# Screening crystals that contain titanium by bulk modulus

Which of 14 crystals that contain titanium reaches a bulk modulus of 113 GPa, within 6 GPa? We answer by computing candidates in turn with PET-OMAD-S in UPET. Earlier calculations give the mean nearest-neighbour distance of each candidate, as listed below.

| candidate | structure | mean nearest-neighbour distance (Å) |
|---|---|---|
| TiNiSi | Pnma | 2.3767 |
| TiAlPt2 | P4mm | 2.5676 |
| Ti3InGe | Pm-3m | 2.5282 |
| TiZnCdSe4 | I-4 | 2.4396 |
| Ti4AlCu3 | I4/mmm | 2.7127 |
| TiNbSiGe | Pmmm | 2.5777 |
| Zr3TiN4 | Pm-3m | 2.2409 |
| TiNbAlC | P-6m2 | 2.3037 |
| HfTi2MoC4 | C2/m | 2.1559 |
| Ti3NbC4 | Pm-3m | 2.1679 |
| TiTaRe2 | Pmmm | 2.6774 |
| HfTi7S8 | P-6m2 | 2.4539 |
| Ti3VSi4 | Pmmm | 2.5564 |
| ZrTi2N3 | P2/m | 2.1411 |

Among crystals that contain titanium, those with a larger mean nearest-neighbour distance mostly have a lower bulk modulus, according to earlier results. The search uses this trend.

The first candidate is Ti3NbC4. Its bulk modulus comes out as 250 GPa.

The value lies above the target, so we move to a larger mean nearest-neighbour distance. Ti3VSi4 has 2.5564 Å and gives 144 GPa.

Fitting a straight line to the last two results gives a mean nearest-neighbour distance of about 2.6700 Å. Of the candidates left, TiTaRe2 lies closest with 2.6774 Å. The calculation returns 248 GPa.

Against the rule of thumb, TiTaRe2 increases the distance to the target. The mean nearest-neighbour distance is thus not all that counts. Since the value is above the target, we try Ti4AlCu3, with a larger mean nearest-neighbour distance of 2.7127 Å. This gives 116 GPa.

This lies within the tolerance, so this crystal is the one looked for.